The question here is at which strain along [100] under uniaxial stress the density of WCl2O2 (Pmc2_1) comes within 0.006 g/cm³ of 4.006 g/cm³. I answered it with rev-vdW-DF2 calculations in Quantum ESPRESSO. The answer has to come from runs at -3, -2, -1 and 0 %, as I cannot run at any other setting.

The first run, at -3 %, gives 4.118 g/cm³.

So far the value is too high. Since stretching a crystal usually lowers its density, I moved to -1 %, which gives 4.042 g/cm³.

A straight line through the two latest runs points to about -0.1 %. The nearest available setting is 0 %, where I obtained 4.003 g/cm³.

With this result the search is finished, after three runs in total.